**Search among crystals of space group Immm for a target formation energy**

Which of 11 crystals of space group Immm has a formation energy of -1.81 eV/atom, within 0.10 eV/atom? The formation energy is calculated with PBEsol in VASP, one candidate at a time.

Table of mean nearest-neighbour distances for the candidates, taken from earlier calculations:

| candidate | mean nearest-neighbour distance (Å) |
|---|---|
| Zr2ZnNiGe2 | 2.60 |
| Cd3TeSe2 | 2.81 |
| Ga4W | 2.44 |
| Ni2IrSi6 | 2.34 |
| VW2Si6 | 2.56 |
| Ag2PdO2 | 2.12 |
| Ca2Mg2CdO5 | 2.20 |
| FeCoNi5Pt | 2.50 |
| Ti2TaRuO8 | 1.96 |
| HfTaB4 | 2.01 |
| TaMo3 | 2.72 |

Past results for crystals of space group Immm: where the mean nearest-neighbour distance is larger, the formation energy is mostly higher too. Choosing candidates on that basis. Began with TaMo3 and got -0.12 eV/atom. Too high, so next a crystal with a smaller mean nearest-neighbour distance: Ca2Mg2CdO5 (mean nearest-neighbour distance 2.20 Å), which gives -2.51 eV/atom. From a linear estimate the target should lie at a mean nearest-neighbour distance of about 2.35 Å. The nearest candidate still untried is Ni2IrSi6, at 2.34 Å, which gives -0.52 eV/atom. No crystal found. From what has been calculated, and from the rule the search followed, a suitable crystal ought to have a mean nearest-neighbour distance somewhere between 2.20 Å and 2.34 Å. None of the candidates not yet tried sits in that interval. The nearest value obtained was that of Ca2Mg2CdO5, -2.51 eV/atom.